Finding the pressure that gives Pb2SeS (R-3m) a target density

I look for the pressure that gives Pb2SeS (R-3m) a density of 8.075 g/cm³, within 0.010 g/cm³. Method: PBEsol, run in VASP 6.6.1. The available settings are 0, 0.5, 1 and 2 GPa, and nothing in between.

I begin with 1 GPa and get 8.207 g/cm³. Current result: too high. Because pressure raises the density, the next setting is 0 GPa. It gives 8.069 g/cm³. That meets the target of 8.075 g/cm³, and I end the search.